The question is at which biaxial strain in the (0001) plane the volume per atom of KCu4As2 (R-3m) reaches 19.4 Å³, within 0.1 Å³. Calculations with PBE in GPAW 26.7.0 are used to answer it. The accessible settings are limited to -1.5, 0, +1.5 and +3 %, and the answer is therefore confined to these values.

The initial run at 0 % returned 18.6 Å³. Given that stretching a crystal usually gives it more volume, a value that is too low indicates on which side the next setting should lie. Accordingly, +1.5 % was chosen and gave 19.0 Å³. According to a linear estimate based on the last two runs, the target lies at about +3.0 %. The nearest possible setting is +3 %, and it gave 19.4 Å³. This result falls within the accepted tolerance around the target of 19.4 Å³. No further setting was tested.